**Search over biaxial strain in the (001) plane for a target mean nearest-neighbour distance of Y3ZnTlP4 (P-43m)**

The target was a mean nearest-neighbour distance of 2.6285 Å for Y3ZnTlP4 (P-43m), with a tolerance of 0.0008 Å, and the setting to find was the biaxial strain in the (001) plane. All runs used WC in SIESTA. I was limited to runs at -1.6, -0.8, 0, +0.8 and +1.6 %, so no intermediate settings were tried.

I started at −1.6 %, which gave 2.6170 Å. Since stretching a crystal usually moves its atoms apart and the current value was too low, the next run went to 0 %. That run gave 2.6234 Å. The last two runs, joined by a straight line, pointed to about +1.27 %. The closest setting I could use was +1.6 %, and it gave 2.6308 Å. A linear estimate from the previous two points gave about +1.10 %. I ran the nearest available setting, +0.8 %, which gave 2.6270 Å. No setting hit the target. The results for +0.8 % and +1.6 %, which are neighbours among the available settings, bracketed 2.6285 Å, but neither was within the tolerance. The closest was +0.8 % at 2.6270 Å, and a straight line between the two results reaches the target at about +1.12 %.

Here are all the runs described above, in the order I ran them:

\begin{tabular}{lr}
\hline
strain (\%) & mean nearest-neighbour distance (Å) \\
\hline
-1.6 & 2.6170 \\
0 & 2.6234 \\
1.6 & 2.6308 \\
0.8 & 2.6270 \\
\hline
\end{tabular}